Here we go through 11 crystals that contain aluminium, calculating the band gap of one at a time with MS2 in VASP, until one reaches 2.6 eV within 0.1 eV. All calculations start from structures relaxed with PBE.

The mean atomic mass is already known for every candidate and is listed below.

\begin{tabular}{lrr}
\hline
candidate & structure & mean atomic mass (u) \\
\hline
AlInCdO4 & Imma & 45.46 \\
Zr4AlCdC2 & P-6m2 & 66.04 \\
Al2GaN3 & Cm & 27.62 \\
NbV2Al & Ama2 & 55.44 \\
La2LuAlO6 & P4/mmm & 57.58 \\
Sc2AlBiO6 & R3 & 42.19 \\
Al4As3P & Pmm2 & 45.46 \\
AlSbO4 & P6\_3mc & 35.46 \\
Al5InAs5P & Cm & 54.61 \\
LaYAl2O6 & I-42m & 37.78 \\
NbAlN2 & P3m1 & 36.98 \\
\hline
\end{tabular}

For crystals that contain aluminium, earlier results suggest that as the mean atomic mass rises, the band gap tends to fall. That helps in choosing which candidate to try.

1. The search begins with Al5InAs5P. Its calculated band gap is 1.8 eV.
2. The result is below the target. Next is AlInCdO4, with a lower mean atomic mass of 45.46 u, which gives 1.5 eV.
3. With AlInCdO4, we moved away from the target, which the rule of thumb did not predict. The mean atomic mass alone does not decide the outcome. The search continues. Since the value is too low, we move to AlSbO4, which has a lower mean atomic mass (35.46 u). The result is 2.9 eV.
4. Linear estimation from the last two results points to a mean atomic mass of about 37.60 u. Next is LaYAl2O6, closest at 37.78 u, giving 3.9 eV.
5. This goes against the rule of thumb, since LaYAl2O6 moved away from the target. The mean atomic mass is clearly not the only factor, and the search goes on. Since the value is too high, we move to Sc2AlBiO6, which has a higher mean atomic mass (42.19 u). The result is 2.6 eV.

The search ends here, since this crystal is the one sought.